Runs with PBE in VASP were carried out on Sr2SiCO6 (R32) to find the biaxial strain in the (0001) plane that gives a band gap of 3.305 eV, within 0.008 eV. The choice of setting is confined to 0, +1, +2 and +3 %, as runs cannot be performed anywhere else.

A first run was made at 0 %, giving 3.329 eV. As the value from the first run, made at the edge of the available settings, was too high, only settings on one side are left to be considered. The run with +1 % gives 3.291 eV. With +1 %, the closest result of 3.291 eV is obtained, but it is not within the tolerance. The target of 3.305 eV is enclosed by the results for the neighbouring settings 0 % and +1 %. If a straight line is drawn between these two results, the target is reached at about +0.6 %.